## Finding the biaxial strain in the (001) plane that gives MnFeNi6 (P4/mmm) the wanted volume per atom

The question for MnFeNi6 (P4/mmm) is which biaxial strain in the (001) plane puts its volume per atom at 11.242 Å³, allowing 0.007 Å³ either way. We find out with PET-OMat-S calculations in UPET. The settings available for the runs were -0.5, 0, +0.5 and +1 %, and no others.

Our first run is at −0.5 %, and it comes out at 11.101 Å³.

The value so far is too low. Since stretching a crystal usually gives it more volume, the next setting should lie on the side that corrects this, so we try +0.5 %, which gives 11.199 Å³.

A straight line through the last two runs reaches the target at about +0.94 %. The nearest available setting is +1 %, which gives 11.244 Å³.

Since the result now agrees with the target within the tolerance, no further runs are needed.